**LaScFeBiO6 (R3): tuning the uniaxial stress through the strain along [0001] under uniaxial stress**

The question is this. At which strain along [0001] under uniaxial stress does the uniaxial stress of LaScFeBiO6 (R3) reach -0.678 GPa, within 0.200 GPa? Calculations with SevenNet-l3i5 in SevenNet 0.13.0 will answer it. Runs are possible at -1.5, -0.75, +0.75 and +1.5 %, and at no other setting.

The search starts at +1.5 %, which gives 1.451 GPa. The current value is too high. We recall that more stretching needs more tensile stress. This points to +0.75 % as the next setting, and the calculation gives 0.736 GPa. A linear estimate from the last two results points to about -0.73 %. We take the closest setting, -0.75 %, and obtain -0.767 GPa. This is within the tolerance. No further run is needed.